Target: a volume per atom of 10.80 Å³ for Si5GeN8 (Pm), within 0.02 Å³, set by biaxial strain in the (100) plane. Runs use MACE-MPA-0 in MACE. The choice of setting is restricted to -2.25, -1.5, -0.75 and 0 %.

The search begins at 0 %, giving 10.90 Å³.

So far the value is too high, and stretching a crystal usually gives it more volume. This points to −0.75 %, which gives 10.80 Å³.

The result is within the tolerance, so the search stops here, after two runs.